Candidates: 12 crystals that contain bromine. Target: a band gap of 4.508 eV, within 0.200 eV. Method PBE+D3(BJ), code SIESTA, one candidate per run. Previously calculated formation energy for each candidate:

| candidate | formation energy (eV/atom) |
|---|---|
| BaBiBrO2 (I4mm) | −2.0291 |
| CuAg2Br3 (P-3m1) | −0.4174 |
| GaSBr (Pmmn) | −0.8506 |
| LiBr (NiAs type) | −1.8179 |
| AgBr (rock salt) | −0.5079 |
| Cs2AgBiI4Br2 (I4/mmm) | −1.3133 |
| K3BrCl2 (Immm) | −2.2306 |
| K3BrCl2 (P-6m2) | −2.1587 |
| LiBr (wurtzite) | −1.7582 |
| CsGeBr2Cl (Cm) | −1.5290 |
| In2BrN (R3m) | −0.2037 |
| Rb3BrCl2 (P-6m2) | −2.1785 |

The choice follows a trend seen in earlier results for crystals that contain bromine: where the formation energy is higher, the band gap is mostly smaller.

Starting with Cs2AgBiI4Br2 gives a band gap of 0.919 eV. To bring the value up, K3BrCl2 (Immm) is taken next, with a lower formation energy of −2.2306 eV/atom. It gives 4.904 eV. Linear estimate: formation energy about −2.1394 eV/atom. Nearest remaining candidate: K3BrCl2 (P-6m2), at −2.1587 eV/atom. Result: 4.534 eV. This is the crystal that was looked for, after three runs.